Using r2SCAN in GPAW, we calculate the lattice parameter a of Ca3Ga (Fm-3m) at several values of the pressure until it reaches 7.42 Å, within 0.02 Å. Here the available settings are 0, 2, 4 and 6 GPa, and results exist for no others.

The first run, at 4 GPa, gives 7.55 Å. As the value we have is too high, we use the fact that pressure usually shortens the lattice parameters to decide where to go next. This points to 6 GPa, for which the calculation gives 7.43 Å. Since this lies within the tolerance of the target value, we stop here, having made two runs in total.